### Finding the strain along [11-20] under uniaxial stress at which Zn5Te2Se2S (R3m) reaches a target volume per atom

I looked for the strain along [11-20] under uniaxial stress that brings the volume per atom of Zn5Te2Se2S (R3m) to 25.074 Å³, within 0.020 Å³, using PBE in VASP 6.6.1 and trying one setting after another. Runs are possible only at -1.2, 0, +1.2 and +2.4 %, so that is the set of settings to choose from.

I started at 0 % and got 25.220 Å³. The value so far was too high, and since stretching a crystal usually gives it more volume, the next setting had to lie on the side that corrects this. I chose -1.2 %, which gave 25.083 Å³. Since this lies within the tolerance, the search was complete after two runs.